To find a Debye temperature of 527.58 K within 20.00 K among 12 crystals that contain germanium, we calculated the candidates one at a time with SevenNet-0 in SevenNet. The candidates and their known values of mean atomic mass are listed below.

| candidate | mean atomic mass (u) |
|---|---|
| Ni2PdIrGe4 (Pm) | 88 |
| Zr3Co3SiGe2 (P-6) | 69 |
| CoPtSiGe (Pmn2_1) | 89 |
| GeCO4 (P2) | 25 |
| MgGeO3 (Pnma) | 29 |
| Mg2SiGeO6 (Cc) | 25 |
| SiGeN2O (P2_1) | 29 |
| Ti2Pd2SiGe (Pmn2_1) | 68 |
| MgGeO3 (R-3) | 29 |
| Rh2SiGe (Pmc2_1) | 77 |
| Al2GeSnO6 (R3) | 34 |
| IrRuSiGe (Pmn2_1) | 99 |

Earlier results for crystals that contain germanium show that those with a higher mean atomic mass mostly have a lower Debye temperature. This helps decide which candidate to try next. First up is SiGeN2O. Its Debye temperature comes out at 602.34 K. Since that is too high, we pick Al2GeSnO6, whose mean atomic mass is higher at 34 u. Its result is 526.48 K. This is the crystal the search was after, found after two runs.